Effect of biaxial strain in its plane on the film height of GaTe (single layer)

The biaxial strain in its plane at which GaTe (single layer) attains a film height of 4.930 Å, within 0.010 Å, is sought through calculations with PBEsol in GPAW. Results are available solely for 0, +1.5, +3 and +6 %.

The search starts at 0 %, with 4.989 Å. With the first run at the end of the range already too high, the remaining candidates lie on one side. Of these, +3 % comes next and gives 4.877 Å. By a straight line through the two latest runs, the target lies at about +1.6 %, so +1.5 % is next, giving 4.933 Å. The target of 4.930 Å is thus met within the tolerance.

The table below gives every run in sequence.

| strain (%) | height (Å) |
|---|---|
| 0 | 4.989 |
| 3 | 4.877 |
| 1.5 | 4.933 |